The aim is to find the pressure at which the lattice parameter c of Ti2ZnSn (Pmmm) reaches 5.6845 Å, within 0.0040 Å. This is determined with r2SCAN+rVV10 calculations in the unnamed plane-wave code. Runs are available at 0, 1.5, 3, 4.5 and 6 GPa and at no intermediate or further settings.

A first run at 0 GPa results in 5.7097 Å. So far the result is too high. From physics, pressure usually shortens the lattice parameters. Accordingly, 1.5 GPa was run next, and it gave 5.6862 Å. This is sufficiently close to the target of 5.6845 Å, so the search ends after two runs.